The question is which biaxial strain in the (001) plane gives AgAu2Pt3 (C2) a density of 19.019 g/cm³, to within 0.020 g/cm³. I answered it with EAM calculations in LAMMPS. Runs are only available at -0.8, 0, +0.8 and +1.6 %.

I started at -0.8 % and got 19.371 g/cm³.
Since stretching a crystal usually lowers its density and the value so far is too high, 0 % is the next setting to try. It gives 19.259 g/cm³.
Drawing a straight line through the last two results gives about +1.71 %. At +1.6 %, the closest setting, the result is 19.008 g/cm³.
Close enough to 19.019 g/cm³, so that ends the search after three runs.